## The work function of films with (0001) faces and selection of a candidate with the target value

Among 11 films with (0001) faces, the one with a work function of 4.636 eV, within 0.030 eV, was sought. The work function was calculated for one candidate at a time at the PBEsol level with VASP.

For each candidate, the mean nearest-neighbour distance obtained in earlier calculations is summarized in the table below.

```
candidate        crystal structure                     film  mean nearest-neighbour distance (Å)
TaSiGe(0001)                P3_212                   11.1 Å                                 2.59
HfCu2P2(0001)                P-3m1                   12.1 Å                                 2.31
Al2Ni2Pt(0001)                   –  10 Å, Pt at the surface                                 2.36
TaMo4(0001)                   R-3m                   13.7 Å                                 2.62
TlMo3Te3(0001)              P6_3/m                    4.6 Å                                 2.74
Mg9In6Sn5(0001)                  –  13 Å, In at the surface                                 3.07
CoIr(0001)                       –   8 Å, Ir at the surface                                 2.43
Zn(0001)                       hcp                    7.2 Å                                 2.61
Ni3Sn(0001)               P6_3/mmc                    6.3 Å                                 2.53
TlMo3Se3(0001)              P6_3/m                    6.7 Å                                 2.64
Ag(0001)                       hcp                    9.5 Å                                 2.85
```

The choice of the next candidate was based on earlier results for films with (0001) faces, according to which a larger mean nearest-neighbour distance is mostly accompanied by a smaller work function. The first candidate was Zn(0001), for which a work function of 4.502 eV was obtained. The result lay below the target. Accordingly, a candidate with a smaller mean nearest-neighbour distance was selected, namely TaSiGe(0001) (2.59 Å), which gave 4.316 eV. With TaSiGe(0001), the result departed from the target despite the rule of thumb, so the mean nearest-neighbour distance is evidently not decisive on its own. The search was then continued. A crystal with a smaller mean nearest-neighbour distance was required, since the result was too low. For Al2Ni2Pt(0001), with 2.36 Å, the calculation yielded 4.609 eV. This crystal matches the target of 4.636 eV within the tolerance and was accordingly taken as the result of the search.